## Matching a prescribed ionisation energy within a set of sheets that contain bromine

The question is which of 11 sheets that contain bromine has an ionisation energy of 7.4 eV, within 0.1 eV. I calculate the ionisation energy for one candidate at a time with r2SCAN+rVV10 in VASP. For the structures, I used those obtained earlier by relaxation with PBE+D3(BJ).

Earlier calculations give the following band gap for the candidates.

```
candidate          form  band gap (eV)
TiBrN      single layer            0.9
NbIBrO         2 layers            1.1
Sb2S2IBr   single layer            2.1
SbBrO      single layer            2.0
TiIrBr6    single layer            0.6
InBrO          2 layers            2.8
Mg2BrCl3       2 layers            6.3
YBr3           3 layers            4.2
HfBrN          2 layers            2.2
CdHgBr4    single layer            2.6
TiBr3      single layer            0.5
```

I guide the choice by a trend seen in earlier results for sheets that contain bromine: those with a larger band gap mostly have a higher ionisation energy. I begin with InBrO and obtain an ionisation energy of 7.6 eV. The last value is too high. I continue with CdHgBr4, whose band gap of 2.6 eV is smaller, and get 7.4 eV. The result is close enough to 7.4 eV, so this crystal is my answer.